Objective: the biaxial strain in the (0001) plane at which In4As3P (R3m) has a density of 5.02 g/cm³, to within 0.02 g/cm³. Method: PBE+D3(BJ) as implemented in SIESTA. Calculations are available only at the following settings: 0, +1.5, +3 and +4.5 %.

The first setting, +4.5 %, yields 4.93 g/cm³. It is known that stretching a crystal usually lowers its density. As the value so far is too low, the search moves to +1.5 %, which gives 5.14 g/cm³.

A straight line through the last two runs reaches the target at about +3.2 %. The nearest available setting, +3 %, gives 5.03 g/cm³. This lies within the tolerance, and the search ends.

The complete run sequence, in order of execution, is given below.

| strain (%) | density (g/cm³) |
|---|---|
| 4.5 | 4.93 |
| 1.5 | 5.14 |
| 3 | 5.03 |